Target: a density of 4.86 g/cm³ for SnS2 (CdI2 type), within 0.02 g/cm³. Calculations with PBEsol in the unnamed plane-wave code search over pressure. Runs can be made at -1, 0, 0.3, 0.7, 1.5, 3 and 7.5 GPa and at no other settings.

At 0 GPa, the result is 4.78 g/cm³. The value so far is too low. Since pressure raises the density, the next run uses 0.3 GPa, which gives 4.82 g/cm³. A straight line through the last two runs reaches the target at about 0.60 GPa. The nearest available setting, 0.7 GPa, gives 4.87 g/cm³. This is within tolerance of the target, 4.86 g/cm³, and the search ends after three runs.